This section identifies a crystal among 11 crystals that contain germanium whose mean nearest-neighbour distance equals 2.81 Å within 0.04 Å. Each candidate is calculated in turn with PBE in GPAW.

For every candidate, the mean atomic mass is already known and appears in the table below.

| candidate | structure | mean atomic mass (u) |
|---|---|---|
| Ca3SiGe5 | R3 | 56.8 |
| ScCo6Ge6 | P6/mmm | 64.2 |
| GeSnO3 | C2/c | 47.9 |
| Mg2GeSe3 | P-3m1 | 59.7 |
| Si2GeN4 | I-42d | 26.4 |
| YAl2SiGe | P3m1 | 48.7 |
| Be4Si3GeAs4P4 | Cm | 38.5 |
| Y2MgGeS6 | P-6m2 | 46.7 |
| ScVGe2 | Pmn2_1 | 60.3 |
| SrMgGe | P-6m2 | 61.5 |
| TiNiSiGe | Pmn2_1 | 51.8 |

In earlier results for crystals that contain germanium, crystals with a higher mean atomic mass mostly show a larger mean nearest-neighbour distance. The search relies on this trend.

For Si2GeN4, the first candidate, the calculation gives 1.77 Å.

The result lies below the target, which points to Mg2GeSe3 with its higher mean atomic mass of 59.7 u. It yields 2.78 Å.

With this result inside the tolerance, the search identifies this crystal and concludes after two runs.